Search among crystals of space group P222 for a given formation energy

The question is which of 8 crystals of space group P222 reaches a formation energy of -2.476 eV/atom, with a tolerance of 0.080 eV/atom. Candidates are calculated individually with PBE in VASP. For each candidate, the mean nearest-neighbour distance from earlier calculations is given below.

| candidate | mean nearest-neighbour distance (Å) |
|---|---|
| Mg2Cd3Hg3S8 | 2.51 |
| CdHgSeS | 2.62 |
| Mg2Cd3Hg3Te8 | 2.84 |
| Mg2Cd3Hg3Se8 | 2.64 |
| ScInCdSe4 | 2.62 |
| LiCuHgI4 | 2.69 |
| ZrHfNbGeO8 | 1.94 |
| ZrHfSn2O8 | 2.04 |

To steer the search, the trend from earlier results for crystals of space group P222 is used. Where the mean nearest-neighbour distance is larger, the formation energy is mostly higher as well.

The first calculation, for Mg2Cd3Hg3S8, yields a formation energy of -0.633 eV/atom. To bring the value down, ZrHfNbGeO8 is calculated next, with a smaller mean nearest-neighbour distance of 1.94 Å. It yields -2.758 eV/atom. On a linear estimate, the target corresponds to a mean nearest-neighbour distance of about 2.02 Å. Among the candidates not yet tried, ZrHfSn2O8 is closest with 2.04 Å. Its result is -2.482 eV/atom. With this result the target of -2.476 eV/atom is met, and the search stops after three runs.